Finding a crystal with a chosen mean nearest-neighbour distance among crystals that contain zirconium

Here 16 crystals that contain zirconium are checked one at a time for a mean nearest-neighbour distance of 2.528 Å, to within 0.030 Å, using PET-MAD-S 1.6+D3(BJ) in UPET 0.3.1.

The candidates and their known mean atomic mass are as follows.

| candidate | mean atomic mass (u) |
|---|---|
| BaZrO3 (I4/mcm) | 55.31 |
| Li2ZrF6 (P-31m) | 24.34 |
| ZrHf2Se6 (C2/m) | 102.45 |
| ZrPtSe4 (P2/c) | 100.36 |
| Zr3HfO8 (Cmmm) | 48.35 |
| ZrSnSe2S2 (P3m1) | 72.00 |
| ZrHfSe2S2 (Cm) | 81.96 |
| ZrHfSe4 (C2/m) | 97.60 |
| ZrSnO3 (R3m) | 51.59 |
| ZrHfBr8 (P2) | 90.89 |
| Zr3TiSe4S4 (P3m1) | 63.81 |
| ZrHf3Te3Se5 (Pm) | 117.03 |
| SrZrAl2O6 (P4/mmm) | 32.88 |
| PbZrO3 (Amm2) | 69.28 |
| ZrPdSn (half-Heusler) | 105.45 |
| ZrHfS4 (P-4m2) | 66.33 |

We can use a trend seen before in crystals that contain zirconium: a higher mean atomic mass mostly comes with a larger mean nearest-neighbour distance. It points to the next candidate.

Candidate one is ZrSnO3, which gives 2.065 Å.

The last result sits below the target. Next comes ZrHfSe4, with its higher mean atomic mass of 97.60 u, and it gives 2.668 Å.

By a linear estimate, the target needs a mean atomic mass of about 86.92 u. Among the remaining crystals, ZrHfBr8 is closest at 90.89 u. Its result is 2.539 Å.

Found it after three runs. The search ends.